Goal: a Debye temperature of 493.47 K, with a tolerance of 20.00 K. Candidates: 11 crystals of three elements. Method: PBE in SIESTA, one crystal per run. Candidates and their mean nearest-neighbour distance, from earlier calculations:

| candidate | mean nearest-neighbour distance (Å) |
|---|---|
| K2MgO2 (Immm) | 2.3054 |
| Cs2MoCl6 (Fm-3m) | 2.6929 |
| NaLaO2 (I4_1/amd) | 2.4524 |
| CdHgS2 (R3m) | 2.5878 |
| CdCu2Sn (P-6m2) | 2.6023 |
| Hf4C3N (Pm-3m) | 2.3145 |
| ZnCdO2 (R-3m) | 2.2273 |
| GeSn3O8 (Cmmm) | 2.0178 |
| La3AlC (Pm-3m) | 2.8327 |
| Al2FeRh (Heusler) | 2.5499 |
| InAg2Sn (Cmmm) | 3.1214 |

For crystals of three elements, a larger mean nearest-neighbour distance has mostly come with a lower Debye temperature in earlier results, and the choice uses this. First up: ZnCdO2. Result: 426.28 K. To bring the value up, the next candidate has a smaller mean nearest-neighbour distance: GeSn3O8 (2.0178 Å). It returns 494.38 K. Done in two runs: this crystal is the one that was looked for.